Zirconium vacancies screened for a given defect formation energy

A defect formation energy of 3.369 eV, within 0.300 eV, is looked for among 12 zirconium vacancies. Candidates are calculated singly with PBEsol in Quantum ESPRESSO 7.5.

Values of outward shift of the neighbours, known for each candidate from previous calculations, are summarised in the following table.

| candidate | crystal structure | defect | mean outward shift of neighbours (Å) |
|---|---|---|---|
| ZrV | CsCl type | Zr vacancy, cell of 31 atoms | 0.0 |
| Zr2Al4C5 | R-3m | Zr vacancy, cell of 32 atoms | 0.1 |
| ZrHfN2 | P-6m2 | Zr vacancy, cell of 35 atoms | 0.1 |
| ZrHfCN | P3m1 | Zr vacancy, cell of 35 atoms | 0.1 |
| Zr2TiN3 | P2/m | Zr vacancy (site 3 of 3), cell of 23 atoms | 0.1 |
| ZrTiMn2O6 | R3 | Zr vacancy, cell of 39 atoms | 0.2 |
| ZrSi2 | Cmcm | Zr vacancy, cell of 29 atoms | -0.1 |
| Zr4WC5 | R-3m | Zr vacancy (site 2 of 2), cell of 29 atoms | 0.1 |
| Ba2ZrTiO6 | Fm-3m | Zr vacancy, cell of 39 atoms | 0.1 |
| Zr2AlC | P6_3/mmc | Zr vacancy, cell of 31 atoms | 0.1 |
| Sc3ZrN4 | Pm-3m | Zr vacancy, cell of 31 atoms | 0.1 |
| ZrZn | CsCl type | Zr vacancy, cell of 31 atoms | -0.1 |

Among zirconium vacancies, a larger outward shift of the neighbours has mostly been found together with a higher defect formation energy in earlier results. The choice of the next candidate was guided by this.

For the Zr vacancy in Ba2ZrTiO6, the first candidate, a defect formation energy of 15.489 eV is calculated.

The value lies above the target, and a candidate with a smaller outward shift of the neighbours is taken: the Zr vacancy in ZrZn (-0.1 Å), which gives 2.390 eV.

With the result below the target, the Zr vacancy in ZrV is calculated next, as its outward shift of the neighbours of 0.0 Å is larger. This yields 3.253 eV.

This crystal matches the target of 3.369 eV within the tolerance and is taken as the result of the search.